### Pressure as a route to a target minimum direct gap in SiSn3O8 (P2/m)

Which pressure gives SiSn3O8 (P2/m) a minimum direct gap of 2.652 eV, within 0.050 eV, is determined here by calculations with r2SCAN in GPAW. Runs could be performed at 0, 5, 10 and 20 GPa and at no other settings.

At 5 GPa, the first run yields 2.513 eV. The value falls short of the target, and with only one run the direction is unknown. A second run at 0 GPa gives 2.253 eV. The last two runs, joined by a straight line, point to about 7.7 GPa. The closest available setting, 10 GPa, gives 2.759 eV. The search therefore ends without a match. Its closest result is 2.759 eV, obtained with 10 GPa. The target of 2.652 eV lies between the results for 5 GPa and 10 GPa, and a straight line through them would reach it at roughly 7.8 GPa.